Tuning the mean nearest-neighbour distance of CdPbSeS (P-6m2) by pressure

Target: a mean nearest-neighbour distance of 2.637 Å for CdPbSeS (P-6m2), within 0.003 Å. Setting: pressure. Method: PBE+D3(BJ) in ABINIT. Calculations are available only at 0, 1.5, 3 and 6 GPa.

Run one uses 0 GPa and gives 2.670 Å.

Because pressure usually brings the atoms closer together, a result that is too high points to 3 GPa. That setting gives 2.637 Å. This is within the tolerance of the target, so the search stops.